Setting the volume per atom of BeO (P4_2/mnm) through the strain along [100] under uniaxial stress

The volume per atom of BeO (P4_2/mnm) is to be brought to 7.29 Å³, within 0.01 Å³. The required strain along [100] under uniaxial stress is found by runs with PBEsol, done in the unnamed code. Runs are possible only at 0, +1.5, +3 and +4.5 %.

A first run at +3 % gives 7.24 Å³. +4.5 % is chosen next. The reason is that the current value is too low and stretching a crystal usually gives it more volume. The run at +4.5 % gives 7.29 Å³. The target of 7.29 Å³ is met at +4.5 %, with 7.29 Å³. All together, two runs were needed.